Among 15 crystals that contain aluminium, I searched for one with a density within 0.1 g/cm³ of 2.7 g/cm³, calculating the candidates one at a time with PBE in the unnamed plane-wave code. The table below gives the known mean atomic mass of every candidate.

```
candidate    structure  mean atomic mass (u)
NaAl2O3           P4mm                  20.8
Al4B3P           Pm-3m                  21.4
Sc3Al2           P-6m2                  37.8
La2AlCo2C         Immm                  72.4
Sr2AlO           P-3m1                  54.6
VAl4N2           P-3m1                  26.7
Ti3Al4Ni        P4/mmm                  38.8
TiAl3N4         I4/mmm                  23.1
Al2Fe      cubic Laves                  36.6
Al2H              Pnnm                  18.3
TaAl3O            R-3m                  55.6
Al3As2            R-3m                  46.2
AlIn5Sb6         P-4m2                 111.0
Al4Ir           P6/mmm                  60.0
Al2Cu             P4/m                  39.2
```

Among crystals that contain aluminium, earlier results show that those with a higher mean atomic mass mostly have a higher density. I used this to guide the choice. For the first candidate, Sc3Al2, the density is 2.9 g/cm³. That is too high, so I turned next to a crystal with a lower mean atomic mass: Al2Fe, whose mean atomic mass is 36.6 u. It gives 4.1 g/cm³. Against the rule of thumb, Al2Fe took the result further from the target. The mean atomic mass alone does not decide the outcome, and the search goes on. Since the result is too high, the next candidate has a lower mean atomic mass. I chose NaAl2O3 (20.8 u), which gives 2.2 g/cm³. A straight line through the last two results puts the target at a mean atomic mass of about 25.0 u. Of the remaining candidates, VAl4N2 comes closest (26.7 u), and it gives 3.3 g/cm³. The linear estimate from the last two results is a mean atomic mass of about 23.5 u. Among the remaining crystals, TiAl3N4 with 23.1 u is nearest, and its result is 4.3 g/cm³. Here the result for TiAl3N4 went against the rule of thumb, away from the target. Since the mean atomic mass does not settle it, the search continues. Since the result is too high, the next candidate has a lower mean atomic mass. I chose Al4B3P (21.4 u), which gives 2.7 g/cm³. So this is the crystal that the search was meant to find, reached after six runs.